We want the band gap of NaS (P6_3/mmc) at 2.40 eV, within 0.01 eV. Calculations with HSE06@PBE in GPAW tell us which pressure achieves this. PBE supplies the relaxed structures on which these calculations rest. Here the calculation accepts only a few settings, namely 0, 2, 4 and 6 GPa.

We start with 0 GPa and obtain 2.26 eV. Our first choice is the setting at one end of the range, and the result is too low. Only one side is left to search. We continue with 4 GPa, which gives 2.40 eV. We are now within the tolerance, so no further run is needed. The search takes two runs in total.